## Determination of the biaxial strain in the (0001) plane that gives WS2 (P6_3/mmc) a specified density

This memo describes a search for the biaxial strain in the (0001) plane at which WS2 (P6_3/mmc) has a density of 7.873 g/cm³, with a tolerance of 0.020 g/cm³. The calculations use GFN1-xTB in tblite 0.8.0. Only the following settings can be evaluated: 0, +1.2, +2.4 and +3.6 %.

At 0 %, the initial run gives 8.037 g/cm³.
At this stage the result is too high. It is known that stretching a crystal usually lowers its density. The search therefore moves to +1.2 %, where the value is 7.882 g/cm³.
The result agrees with the target of 7.873 g/cm³ within the tolerance, so no further runs are needed.